### Picking one of the films that contain tantalum by its ionisation energy

This search covers 8 films that contain tantalum. The target is an ionisation energy of 8.667 eV, within 0.060 eV. We run PBE0@PBE in GPAW for one candidate at a time. Before these calculations, the structures were relaxed with a different method, PBE. We already know the band gap of every candidate from earlier calculations:

\begin{tabular}{lrrr}
\hline
candidate & crystal structure & film & band gap (eV) \\
\hline
LiTaO3(11-20) & R3c & 7.8 Å & 5.57 \\
Ta3N5(001) & Cmcm & 15.5 Å & 3.04 \\
TaAlO4(010) & Pbcn & 17.1 Å & 5.87 \\
YTaO4(010) & P2/c & 5.5 Å & 7.32 \\
TaNO(001) & P2\_1/c & 10.3 Å & 3.81 \\
Na2TaNbO6(11-20) & R-3 & 11.1 Å & 5.37 \\
TaNbO5(010) & Cm & 9.6 Å & 4.80 \\
Ta2O5(010) & Pmmn & 6.6 Å & 4.41 \\
\hline
\end{tabular}

For films that contain tantalum, earlier results show that a larger band gap mostly goes with a higher ionisation energy. We use this to pick the next candidate.

We start with LiTaO3(11-20). Its ionisation energy comes out as 8.580 eV. This falls short. We try TaAlO4(010), with a larger band gap of 5.87 eV. It gives 8.645 eV. The search ends here, after two runs. This is the crystal we looked for.